## Search over strain along [1-100] under uniaxial stress for a chosen volume per atom in LuScO3 (P3m1)

For LuScO3 (P3m1), the strain along [1-100] under uniaxial stress giving a volume per atom of 12.06 Å³ within 0.01 Å³ is sought by calculation (PET-OMat-S, UPET). The calculations can be done at -3, -2, -1 and 0 % and at no other settings.

The first calculation, at 0 %, yields 12.00 Å³. The starting setting was the end of the available range, and its value was too low. The search can move in one direction only. Next: −1 %, giving 12.02 Å³. Straight-line estimate: −3.0 %. Next run at the nearest available setting, −3 %. Result 12.12 Å³. A linear estimate gives about −1.8 %. Run at −2 %, nearest possible: 12.06 Å³. The target was 12.06 Å³, and this result is within tolerance. Done.